## Finding a crystal with a given effective hole mass among crystals that contain mercury

Here the question is which of 9 crystals that contain mercury reaches an effective hole mass of 0.439 mₑ within 0.010 mₑ, answered by calculating one candidate at a time with PBE+D3(BJ) in CP2K. For every crystal, the structure entering these calculations had first been relaxed with PBEsol.

The minimum direct gap of each candidate, known from earlier calculations, is listed in the following table.

| candidate | structure | minimum direct gap (eV) |
|---|---|---|
| ZnCdHgTe3 | P3m1 | 0.3 |
| Mg2Cd2HgSe5 | R3m | 0.5 |
| ZnCd3HgTe5 | Cm | 0.5 |
| Mg2Cd2HgS5 | R3m | 0.9 |
| Zn2HgSe3 | Imm2 | 0.4 |
| Zn3Cd2HgTe6 | P3m1 | 0.4 |
| Zn3Cd2HgS6 | P3m1 | 0.8 |
| Zn2CdHgTe4 | I-4 | 0.6 |
| ZnHgSiSe2S2 | P-4 | 1.5 |

Earlier results for crystals that contain mercury show that those with a larger minimum direct gap mostly have a larger effective hole mass. This trend guided the choice of candidates.

For Zn2HgSe3, the first candidate, the result is 0.110 mₑ. Since the value falls short, a candidate with a larger minimum direct gap comes next. That is Zn3Cd2HgS6 (0.8 eV), which gives 0.440 mₑ. This crystal is therefore the one sought, and the search ends here.